Work function of ZnNiTe2 (P-3m1) as a function of thickness of a film with (10-10) faces

For ZnNiTe2 (P-3m1), the thickness of a film with (10-10) faces is sought at which the work function equals 4.887 eV to within 0.009 eV. Each run uses r2SCAN in VASP. All calculations start from structures relaxed with PBEsol. Calculations are available only at 3.7, 7.3, 11 and 14.6 Å.

The first run, at 3.7 Å, gives 4.591 eV. The value from the first run, at the end of the range, is too low. The search therefore continues on the one remaining side with 7.3 Å, which yields 4.826 eV. The target is not yet reached in this direction. At 11 Å, further on, the value is 4.881 eV. The target value 4.887 eV is reached within the tolerance, which ends the search.